For AlInAs2 (R3m), the pressure giving a minimum direct gap of 1.93 eV within 0.03 eV is sought by calculation (HSE06@PBE, GPAW). Geometries come from an earlier relaxation with PBEsol. Available settings for the runs: 0, 2, 4 and 8 GPa. No other values can be run.

Starting at 0 GPa, the result is 1.26 eV.

The starting setting was the end of the available range, and its value was too low. The search can move in one direction only. Next: 2 GPa, giving 1.46 eV.

A linear estimate gives about 6.7 GPa. Run at 8 GPa, nearest possible: 1.92 eV.

The target was 1.93 eV, and this result is within tolerance. Done.